The aim is the pressure at which LiCuS (half-Heusler) has a lattice parameter a of 5.31 Å, within 0.01 Å. Runs with PET-OMAD-S in UPET 0.3.1 are used to find it. Runs are available only at 0, 4, 8 and 12 GPa.

The first run, at 0 GPa, gives 5.47 Å. It is known that pressure usually shortens the lattice parameters. The value so far being too high, 8 GPa was chosen next and gave 5.32 Å. After two runs, the setting 8 GPa gives 5.32 Å, which meets the target of 5.31 Å.